# Finding the strain along [100] under uniaxial stress for a target band gap in GeSnO4 (Cmmm)

The workflow varies the strain along [100] under uniaxial stress for GeSnO4 (Cmmm). It stops when the calculated band gap is within 0.007 eV of 0.582 eV. All runs use PBE in VASP 6.6.1. Calculations are restricted to the settings -0.8, 0, +0.8 and +1.6 %.

At -0.8 %, the first run gives 0.677 eV.

An extreme setting was used first. Its result is too high. This leaves the settings on one side only. The workflow selects 0 % from them and obtains 0.628 eV.

The last two results define a straight line. This line meets the target at about +0.75 %. The next run uses the nearest setting, +0.8 %, and gives 0.582 eV.

The result is close enough to the target. The search finishes after three runs.